Determination of the strain along [100] under uniaxial stress at which SrCaRu2O6 (Imm2) attains a specified volume per atom

At what strain along [100] under uniaxial stress does the volume per atom of SrCaRu2O6 (Imm2) reach 12.33 Å³, within 0.01 Å³? Calculations with SevenNet-l3i5 in SevenNet are used to answer this. Runs can be performed only at -1, 0, +1 and +2 %.

The first calculation, at 0 %, yields 12.23 Å³.
It is known that stretching a crystal usually gives it more volume. With the current value too low, the appropriate next setting is therefore +2 %, giving 12.32 Å³.
The result meets the target within the tolerance, and the search stops here, after two runs.